A search through zinc-doped crystals for a specific change in volume per atom

The question is which of 15 zinc-doped crystals has a change in volume per atom of 1.52 %, within 0.07 %. The change in volume per atom is calculated with PBEsol in the unnamed code, one candidate at a time. The distance to the site's neighbours of every candidate is available from previous calculations, listed below.

| candidate | crystal structure | defect | mean distance to neighbours (Å) |
|---|---|---|---|
| Cu2HgSnTe4 | I-42m | Zn-doped, cell of 32 atoms | 2.6633 |
| W | bcc | Zn-doped, cell of 32 atoms | 2.7498 |
| Al2Ga4P5N | C2 | Zn-doped, cell of 36 atoms | 2.0434 |
| AlIn6Sb4P3 | R3m | Zn-doped, cell of 42 atoms | 2.5170 |
| W5Si6Ge4 | Cm | Zn-doped, cell of 30 atoms | 2.6506 |
| HfSiO4 | I4_1/amd | Zn-doped, cell of 48 atoms | 1.8266 |
| TiAu2 | I4/mmm | Zn-doped, cell of 27 atoms | 2.7800 |
| Sc2AlGaO6 | R3 | Zn-doped, cell of 40 atoms | 2.0785 |
| Ga3Sn | Cm | Zn-doped, cell of 32 atoms | 2.7287 |
| Ga2AgAsSe2 | I-4m2 | Zn-doped, cell of 30 atoms | 2.4364 |
| Sc3Ga2InN6 | Cm | Zn-doped, cell of 24 atoms | 2.2158 |
| Al4SbP3 | R3m | Zn-doped, cell of 32 atoms | 2.3719 |
| Sc5InSbN5 | P3m1 | Zn-doped, cell of 36 atoms | 2.0678 |
| TiVSiGe | Pm | Zn-doped, −0.8% biaxial strain in the (010) plane, cell of 24 atoms | 2.7194 |
| Al2NiO4 | spinel | Zn-doped, cell of 56 atoms | 2.0726 |

Earlier results for zinc-doped crystals show that those with a larger distance to the site's neighbours mostly have a smaller change in volume per atom. That is a useful guide when choosing the next candidate.

I started with Zn-doped Sc5InSbN5, which gives -0.34 %. We are below the target, so I chose Zn-doped HfSiO4, which has a smaller distance to the site's neighbours (1.8266 Å). The calculation gives 1.48 %. So this crystal is the one, found after two runs.